Data for In4SbAs2P (Pm): volume per atom against strain along [010] under uniaxial stress

For In4SbAs2P (Pm), the strain along [010] under uniaxial stress is to be found at which the volume per atom equals 28.25 Å³ to within 0.02 Å³. The question is answered by calculations with LDA, using VASP. No settings other than -3, -2, -1 and 0 % were considered in the calculations.

First, a run at -1 % is performed, giving 28.12 Å³. The next run used 0 %, which gave 28.25 Å³. This setting was chosen on the side indicated by physics, since stretching a crystal usually gives it more volume and the preceding value was too low. The deviation from the target is within the tolerance. The search was therefore closed.